Sought is a crystal among 10 crystals of space group P2/m whose formation energy is -1.9643 eV/atom (within 0.0700 eV/atom). Candidates are calculated one after the other with PBEsol, using Quantum ESPRESSO 7.5.

From earlier calculations, the following values of mean nearest-neighbour distance are available for the candidates:

```json
[
  {"candidate": "LiAl10CuO16", "mean nearest-neighbour distance (Å)": 1.84},
  {"candidate": "ZrTi2VS8", "mean nearest-neighbour distance (Å)": 2.38},
  {"candidate": "PtSnSe4", "mean nearest-neighbour distance (Å)": 2.56},
  {"candidate": "HfTiO", "mean nearest-neighbour distance (Å)": 2.17},
  {"candidate": "YSc2Al3N6", "mean nearest-neighbour distance (Å)": 2.06},
  {"candidate": "SrCaBrN", "mean nearest-neighbour distance (Å)": 2.65},
  {"candidate": "TiMo3N4", "mean nearest-neighbour distance (Å)": 2.14},
  {"candidate": "TaNb3Se8", "mean nearest-neighbour distance (Å)": 2.55},
  {"candidate": "Al2CuPt", "mean nearest-neighbour distance (Å)": 2.60},
  {"candidate": "K12TeSeC2", "mean nearest-neighbour distance (Å)": 3.03}
]
```

Earlier results for crystals of space group P2/m show that those with a larger mean nearest-neighbour distance mostly have a higher formation energy. This was used to guide the choice of candidates.

ZrTi2VS8 is calculated first, and its formation energy comes out as -1.1863 eV/atom. The value lies above the target, and a candidate with a smaller mean nearest-neighbour distance is taken: YSc2Al3N6 (2.06 Å), which gives -1.4364 eV/atom. Since the value is too high, a smaller mean nearest-neighbour distance is looked for. LiAl10CuO16 (1.84 Å) is chosen and gives -2.8522 eV/atom. Search outcome: no match. According to the guiding rule and the values computed so far, the wanted crystal should have a mean nearest-neighbour distance in the range 1.84 Å to 2.06 Å. No candidate left untested falls within this range. The closest value, -1.4364 eV/atom, was given by YSc2Al3N6.